The question was which of these 13 crystals that contain sodium has a Young's modulus of 37.18 GPa, give or take 3.00 GPa. I ran the candidates one by one with PBE in SIESTA.

Here is the mean nearest-neighbour distance of each candidate from earlier calculations.

```
candidate,mean nearest-neighbour distance (Å)
K3Na (Fm-3m),4.2148
NaHgP (P6_3mc),2.6405
NaZn2TlF6 (Pmm2),2.1827
NaLi2AgSe2 (P-4m2),2.7706
KNa2AuO (P4/mmm),2.5875
Na4PtO4 (I4/m),2.1208
KNa3 (Fm-3m),3.8317
Na2O (antifluorite),2.4365
NaGaCd2 (F-43m),3.0549
RbNaH2O2 (Pm),1.5089
KNaH2 (P4/mmm),2.6694
NaZnH3 (cubic perovskite),1.9989
Na2LaLuO4 (I-4m2),2.3218
```

Among crystals that contain sodium, a larger mean nearest-neighbour distance mostly goes with a lower Young's modulus. That guides the choice here. The first run was for KNa2AuO. It gave a Young's modulus of 46.17 GPa. Too high. Next was KNaH2, with a larger mean nearest-neighbour distance of 2.6694 Å. The result was 31.61 GPa. The value was too low, so the next candidate needed a smaller mean nearest-neighbour distance. NaHgP has 2.6405 Å. Its result was 35.06 GPa. This one fits, so I stopped here.